The aim here is to find the pressure at which GeBr4 (P2_1/c) attains a lattice parameter b of 6.437 Å, to within 0.020 Å. The lattice parameter b is computed with r2SCAN+D3(BJ) in VASP. It should be kept in mind that the calculations were restricted to 0, 1, 2 and 3 GPa.

The first run, at 0 GPa, gives 6.745 Å.

The current value is too high, and the physics offers a clear guide here: pressure usually shortens the lattice parameters. Following this, the search turns to 2 GPa, where the value is 6.440 Å.

With the result now inside the tolerance, the search ends. It required two runs in all.